Setting thickness of a hydrogen-capped film with (110) faces so that SiGe (zinc blende) has the wanted electron affinity

Question: at which thickness of a hydrogen-capped film with (110) faces does the electron affinity of SiGe (zinc blende) reach 3.460 eV, within 0.020 eV? Answered with WC calculations in SIESTA. Only the settings 6, 7.9, 9.9 and 11.9 Å are open for runs.

The first run, at 9.9 Å, gives 3.408 eV. This is too low, but one point gives no direction. Trying 6 Å, which gives 3.152 eV. The step went the wrong way, so the next run is at 11.9 Å. Result: 3.465 eV. This meets the target within the tolerance, and no further runs are needed.

All runs described above are listed below in the order in which they were made.

| thickness (Å) | electron affinity (eV) |
|---|---|
| 9.9 | 3.408 |
| 6 | 3.152 |
| 11.9 | 3.465 |